### The work function of films with (100) faces and the search for a target value

Among 10 films with (100) faces, one with a work function of 4.40 eV (tolerance 0.06 eV) is sought. Each candidate is calculated in turn with PBE in VASP 6.6.1. Earlier calculations give the mean nearest-neighbour distance of each candidate:

| candidate | crystal structure | film | mean nearest-neighbour distance (Å) |
|---|---|---|---|
| Ca2MgPdPt(100) | Imm2 | 8.7 Å | 2.74 |
| TiCu(100) | P4/nmm | 9.4 Å | 2.58 |
| CuSe2(100) | Pnnm | 10.1 Å | 2.41 |
| CoRuSi2(100) | P2_1 | 13.8 Å | 2.32 |
| HfPtGe2(100) | Pmn2_1 | 7.7 Å | 2.61 |
| WMo(100) | Cmmm | 6.3 Å | 2.61 |
| NiPtSi2(100) | Pmn2_1 | 3.5 Å | 2.25 |
| FeNi4(100) | C2/m | 3.6 Å | 2.40 |
| Mg2SiSnN4(100) | I-4 | 11.8 Å | 1.88 |
| CoB(100) | Pnma | 10.3 Å | 1.94 |

For films with (100) faces, earlier results link a larger mean nearest-neighbour distance mostly to a smaller work function. The next candidate is picked accordingly.

1. For Mg2SiSnN4(100), tried first, the work function comes out at 5.33 eV.
2. The result is too high. CoRuSi2(100), with the larger mean nearest-neighbour distance of 2.32 Å, follows and gives 4.43 eV.

This is the crystal sought. The search took two runs.